Which strain along [100] under uniaxial stress gives Ti2N (rutile) the required uniaxial stress

The task is to find the strain along [100] under uniaxial stress at which the uniaxial stress of Ti2N (rutile) reaches -3.1 GPa, within 0.6 GPa. PBE calculations in the unnamed plane-wave code provide the answer. The available runs cover -3, -1.5, +1.5 and +3 % and no settings in between.

The search begins at +1.5 %, which gives 2.6 GPa. The current result is too high, and more stretching needs more tensile stress. The search therefore tries -3 % next and obtains -5.8 GPa.

The linear estimate from the last two runs puts the target near -1.6 %. We run the closest setting, -1.5 %, and get -2.8 GPa. That meets the target of -3.1 GPa within the tolerance, and the search stops.